The task is to bring the volume per atom of InN (zinc blende) to 18.1 Å³, within 0.6 Å³, by changing the share of N replaced by As. Each run is an r2SCAN calculation in VASP 6.6.1. The choice is limited to 0, 25, 50, 75 and 100 %. A run at a setting in between is not possible.

The first setting is 50 %. It gives 21.4 Å³. The result is too high, and one run cannot tell us which way to move. At 75 % we get 24.7 Å³. A linear estimate puts the target at about 25 %. We choose the nearest setting, 25 %. The run gives 18.4 Å³. The value matches 18.1 Å³ within the tolerance, and no further run is needed.